We look for the share of Si replaced by Ge that brings the lattice parameter b of ZrTi2PdSi4 (Pm) to 3.7001 Å within 0.0003 Å, calculating with r2SCAN in VASP. The possible settings for a run are limited to 0, 6.25, 12.5 and 25 %, so the answer has to be found among these values.

At 25 %, the starting point, the calculation gives 3.7093 Å.

The value obtained at the extreme setting used first is too high. This leaves only the settings on one side to be examined, beginning with 6.25 %, for which the calculation gives 3.6999 Å.

The deviation from the target is now within the tolerance. The search therefore ends after two runs.